## Adjusting the biaxial strain in the (001) plane to set the mean nearest-neighbour distance of SiGe5Sn2 (I-42m)

We sought the biaxial strain in the (001) plane at which the mean nearest-neighbour distance of SiGe5Sn2 (I-42m) reaches 2.4903 Å, within 0.0020 Å, using PET-OMAD-S calculations in UPET 0.3.1. Runs can be carried out only at -2, -1, 0, +1 and +2 %, with no intermediate settings.

The search starts at 0 % with a result of 2.4852 Å. So far the value is too low. It is known that stretching a crystal usually moves its atoms apart, and the search therefore continues with +1 %, for which we obtain 2.4939 Å. No available setting reproduces 2.4903 Å within the tolerance. The results for the neighbouring settings 0 % and +1 % enclose the target, and the one for +1 %, 2.4939 Å, comes closest. Interpolating linearly between them places the target at about +0.6 %.